Among 8 crystals of space group P-6m2 that contain sulfur, a crystal with an effective hole mass of 0.557 mₑ within 0.010 mₑ is sought. The effective hole mass is calculated for one candidate at a time, with PBE+D3(BJ) in GPAW 26.7.0. The band gap of each candidate is known from earlier calculations and is listed below.

```
candidate  band gap (eV)
WMo3S8             0.754
MgPbSeS            1.000
GaS                1.539
WMoS4              0.794
Al4SeS3            1.253
Al4Se3S            1.132
Ga4SeS3            1.290
W3MoS8             0.809
```

The choice is guided by earlier results for crystals of space group P-6m2 that contain sulfur, in which a larger band gap mostly came with a smaller effective hole mass.

For GaS, the first candidate, an effective hole mass of 0.385 mₑ is obtained. With the result too low, Al4Se3S is calculated next, as its band gap of 1.132 eV is smaller. The value obtained is 0.472 mₑ. As the last value lies below the target, W3MoS8, with a smaller band gap of 0.809 eV, follows. It yields 0.667 mₑ. A straight line through the last two results puts the target at a band gap of about 0.991 eV. Of the remaining candidates, MgPbSeS comes nearest (1.000 eV) and gives 0.559 mₑ. This result is close enough to 0.557 mₑ, and the crystal is taken as the one sought. In total, four runs were made.